The aim here is to find the pressure at which the change in volume per atom of MgO (rock salt) reaches -0.89 % within 0.10 %, using rigid-ion Morse calculations in LAMMPS. Runs are available at 1.5, 3, 4.5 and 6 GPa and at no other settings, which means the setting in question can only be one of these.

The search begins at 4.5 GPa, where the result is -2.48 %.

The result falls short of the target, and a second point is needed to tell which way to move. At 6 GPa, the value is -3.23 %.

Drawing a straight line through the two most recent points puts the target at roughly 1.3 GPa, and the run at 1.5 GPa, the nearest available setting, yields -0.87 %.

Since the value is within the tolerance, the search ends at this run, having used three runs in total.